Using HSE06@PBE in GPAW, the biaxial strain in the (001) plane was adjusted from run to run to bring the minimum direct gap of Al2GaN3 (I-4m2) to 4.685 eV, within 0.008 eV. Before these calculations, all geometries had been optimised using PBEsol. The available settings are limited to -3, -2, -1 and 0 %.

Run 1 is at 0 % and gives 4.575 eV. An undershoot at the very first run, which used the outermost setting, leaves a single direction open. Moving one step in that direction, to -1 %, gives 4.630 eV. Drawing a straight line through the last two results puts the target near -2.0 %. At -2 %, the nearest setting available, the value is 4.681 eV. This meets the target within the tolerance, and the search finished after three runs.